Here it is shown how one of 12 crystals of four elements can be found with a maximum zone-centre phonon frequency without LO shift within 20.00 cm⁻¹ of 912.64 cm⁻¹. Each calculation is made with PBE in the unnamed code and covers a single candidate. The mean nearest-neighbour distance of each candidate is known from earlier calculations and is listed in the following table.

```
candidate   structure  mean nearest-neighbour distance (Å)
Ba2ZrNbO6      P4/mmm                               2.2433
SrSn2PbO6       I-42m                               2.1926
HfTi2Ge3O9       P4mm                               1.9595
AlIn4Sb3N2        R3m                               2.4190
Mg2PbSe2S       P-3m1                               2.7863
Mn6GaAuC2      P4/mmm                               2.1026
GaHg2PtPb2       R-3m                               2.9240
TiNbV2O8         C2/m                               1.9616
CdPbTeS           R3m                               2.9329
ZnPb2Te2Se      P-3m1                               3.0148
Na4Zn4AsP3      P-43m                               2.6742
V2MnCoAs2         R3m                               2.3594
```

Earlier results for crystals of four elements show that those with a larger mean nearest-neighbour distance mostly have a lower maximum zone-centre phonon frequency without LO shift. This is used to guide the choice of the next candidate.

The search is started with SrSn2PbO6. Its maximum zone-centre phonon frequency without LO shift comes out as 698.01 cm⁻¹.

This result is too low, so a crystal with a smaller mean nearest-neighbour distance is chosen next: TiNbV2O8, whose mean nearest-neighbour distance is 1.9616 Å. It gives 712.76 cm⁻¹.

A smaller mean nearest-neighbour distance should bring the value up, so HfTi2Ge3O9 is chosen, with 1.9595 Å. Its result is 921.76 cm⁻¹.

Since the result is close enough to the target, 912.64 cm⁻¹, this crystal is taken as the answer.